At which biaxial strain in the (001) plane the density of Zn3CdSeS3 (Cm) comes to 4.62 g/cm³, within 0.01 g/cm³, is settled here by calculations with PET-MAD-S 1.6 in UPET 0.3.1. Only the settings -0.8, 0, +0.8 and +1.6 % were available for the runs.

First, +0.8 % is tried, giving 4.58 g/cm³. It is known that stretching a crystal usually lowers its density. With the present value too low, the next run therefore uses -0.8 %, which yields 4.65 g/cm³. From a straight line through the last two points, about -0.11 % should reach the target. Running at the nearest setting, 0 %, gives 4.62 g/cm³. Since this result is close enough to the target of 4.62 g/cm³, the search ends.

Gathered here, in order of execution, are all the runs discussed in the preceding paragraphs.

```
strain (%)  density (g/cm³)
0.8                    4.58
-0.8                   4.65
0                      4.62
```